**Search over pressure for a set change in volume per atom in CaO (rock salt)**

Target: a change in volume per atom of -9.5 % for CaO (rock salt), within 0.3 %. The setting varied is pressure, and each run uses LDA in VASP 6.6.1. No settings other than 4, 8, 12 and 16 GPa are available for calculation.

First run: -5.3 % at 8 GPa. This lies above the target, and one point gives no direction. A second run at 4 GPa returns -2.8 %.

A linear estimate from the last two runs puts the target near 14.7 GPa. The closest setting available, 16 GPa, gives -9.4 %. The result is close enough to the target, and no further runs are needed.